How the band gap of ZrHfO4 (P-4m2) depends on biaxial strain in the (001) plane

The question is at which biaxial strain in the (001) plane the band gap of ZrHfO4 (P-4m2) reaches 4.01 eV, within 0.02 eV. I answered it with PBEsol calculations in VASP 6.6.1. I can only run it at 0, +0.5, +1 and +1.5 %.

I started at 0 %. That gives 4.22 eV. My first run sat at the very end of the available settings. Its value came out too high. So the search can only move in one direction. I ran +0.5 % next. The result is 4.12 eV. The linear estimate from the last two runs is about +1.05 %. I used +1 %, the closest setting, and got 4.01 eV. That result meets the target within the tolerance. No further runs are needed.